**Ag (fcc): adjusting pressure to obtain a required Fermi velocity**

For Ag (fcc), the question is which pressure yields a Fermi velocity of 14.25 ×10⁵ m/s, within 0.02 ×10⁵ m/s. The answer is sought through PBE calculations performed with VASP. Only the settings 0, 2.5, 5 and 7.5 GPa are accessible to the calculations.

The first run, at 0 GPa, gives 13.92 ×10⁵ m/s.

An extreme setting was used for the first run, and the resulting value fell short of the target. The remaining settings all lie on one side of it. Of these, 5 GPa came next and gave 14.16 ×10⁵ m/s.

A linear estimate from the last two results places the target near 6.9 GPa. At 7.5 GPa, the closest setting available, the value is 14.26 ×10⁵ m/s.

With this result inside the tolerance, the search stops.